Target: a mean nearest-neighbour distance of 2.4504 Å ± 0.0200 Å, sought among 14 crystals of 5 elements. Each candidate is a separate PET-OMat-S calculation in UPET. Each candidate's mean atomic mass, known in advance, is as follows.

| candidate | structure | mean atomic mass (u) |
|---|---|---|
| YScAl8In2N12 | Cm | 31.14 |
| MnFeCo2Ni2Pt2 | P4/mmm | 92.02 |
| Al3Ga2InAsP5 | Cm | 47.08 |
| Sc2AlGa4InAs8 | Pm | 69.37 |
| Ga5InSb2AsP3 | Pm | 72.90 |
| Ni2PdIrSi2Ge2 | Pm | 77.18 |
| Zr4Pd3PtSi3Ge | Pm | 86.34 |
| Li2AlInW4O16 | C2 | 47.79 |
| BaSrZrHfO6 | P4mm | 59.07 |
| Lu2FeNi3B4C2 | C222 | 54.09 |
| Al2Ga2SbAs2P | Ama2 | 62.00 |
| FeCoSb2PS | Pm | 70.22 |
| AlGa3SbAsP2 | Amm2 | 61.85 |
| NaLiHfWO6 | R3 | 48.83 |

For crystals of 5 elements, earlier results link a higher mean atomic mass to a larger mean nearest-neighbour distance in most cases, so candidates were chosen with this in mind. Starting with BaSrZrHfO6, the calculated mean nearest-neighbour distance is 2.2531 Å. To bring the value up, a candidate with a higher mean atomic mass is needed. Ga5InSb2AsP3, whose mean atomic mass is 72.90 u, gives 2.4615 Å. That matches 2.4504 Å closely enough, so the search stops after two runs.